Screening crystals that contain carbon by Fermi velocity

One at a time, 15 crystals that contain carbon are calculated with AM05 in VASP until one shows a Fermi velocity of 7.54 ×10⁵ m/s, within 0.20 ×10⁵ m/s.

For every candidate the mean atomic mass is already known, as listed below.

```
candidate	structure	mean atomic mass (u)
ZrWC2	R-3m	74.8
TiWCN	R3m	64.4
HfTiCN	P4/mmm	63.1
MoC	zinc blende	54.0
Mo2C	CdI2 type	68.0
TiNbAsC	P4/mmm	56.9
ZrTaCN	R3m	74.5
V2AlC	R-3m	35.2
NiC	rock salt	35.4
Nb2AlC	R-3m	56.2
TaNbC2	R-3m	74.5
VGeSnC	P3m1	63.6
MoSiC2	P-4m2	37.0
TiNbCN	R3m	41.7
MoC	WC type	54.0
```

The choice is guided by earlier results for crystals that contain carbon: in these, a higher mean atomic mass mostly comes with a higher Fermi velocity.

For MoC (zinc blende), the first candidate, the result is 3.95 ×10⁵ m/s.

With the result below the target, ZrTaCN is chosen for its higher mean atomic mass of 74.5 u. It gives 7.66 ×10⁵ m/s.

Since this is within the tolerance of the target value, this crystal is the one that was looked for, found after two runs.